The search covers 8 crystals of space group Pmn2_1, and ends when a candidate with a density of 6.65 g/cm³, within 0.07 g/cm³, is found. Each PBE calculation is done in VASP.

Known values of mean atomic mass for the candidates are as follows.

| candidate | mean atomic mass (u) |
|---|---|
| AlCoCuAs | 56.10 |
| Sc2HfPbO6 | 57.16 |
| CoPdSiGe | 66.52 |
| AlNi2As | 54.82 |
| GaNi2As | 65.51 |
| TiVCo2Si2 | 45.47 |
| LiAgF2 | 38.20 |
| InNi2As | 76.78 |

The choice is guided by earlier results for crystals of space group Pmn2_1: in these, the density is mostly higher where the mean atomic mass is higher.

1. The first calculation, for LiAgF2, gives a density of 4.69 g/cm³.
2. Too low, so Sc2HfPbO6 is chosen next for its higher mean atomic mass of 57.16 u. Its result is 7.44 g/cm³.
3. A linear estimate from the last two results points to a mean atomic mass of roughly 51.71 u. The closest remaining candidate is AlNi2As, at 54.82 u, which gives 6.72 g/cm³.

This is the crystal being sought, so the search ends here.